The target is a strain normal to the plane of 1.00 % for Ti5CN4 (R-3m), with a tolerance of 0.10 %. We vary the biaxial strain in the (0001) plane and calculate each setting with PBEsol in Quantum ESPRESSO 7.5. For this question the available settings are -2, -1, +1 and +2 %. Intermediate values cannot be run.

At +2 %, the first calculation gives -1.29 %. The result so far is too low, and a crystal that is stretched in a plane usually gets thinner across it. On that basis the search continues with -1 %, which returns 0.66 %. The last step went the right way but not far enough, so we go on to -2 %. It gives 1.35 %. No setting reaches the target of 1.00 % within the tolerance. The neighbouring settings -2 % and -1 % give results on either side of it, but neither is close enough. The closest is -1 %, with 0.66 %. A straight line between the two results reaches the target at about -1.5 %.

All runs from this section are summarised below, listed in the order in which they were done.

```
strain (%)  normal strain (%)
2                       -1.29
-1                       0.66
-2                       1.35
```